### Search over share of Sb replaced by Bi for a target volume per atom in Ge2Sb2Te5 (Cm)

At what share of Sb replaced by Bi does the volume per atom of Ge2Sb2Te5 (Cm) come to 33.43 Å³, within 0.06 Å³? To answer this, we carried out MACE-MPA-0 calculations with MACE 0.3.16. Only the settings 0, 25, 50, 75 and 100 % are accessible in these calculations.

The first run, at 0 %, gives 32.48 Å³. Because the first run was made at an extreme setting and its value came out too low, the search can move in one direction only. With 25 %, the result is 32.78 Å³.

A straight line through the last two runs reaches the target at about 79 %. The nearest available setting is 75 %, which gives 33.39 Å³. This is within the tolerance, so the search is complete.